### A wanted density for ZrHf3C2N2 (Pm) by adjusting the strain along [001] under uniaxial stress

At which strain along [001] under uniaxial stress does the density of ZrHf3C2N2 (Pm) reach 11.60 g/cm³, within 0.01 g/cm³? Runs with MACE-MPA-0 in MACE answer this. Only the settings -0.5, 0, +0.5 and +1 % are available for calculation, and no values in between can be run.

Starting at 0 %, the result is 11.63 g/cm³. It is known that stretching a crystal usually lowers its density. Because the current value is too high, the next run used +0.5 % and obtained 11.60 g/cm³. That result is within the tolerance, and the search stops after two runs.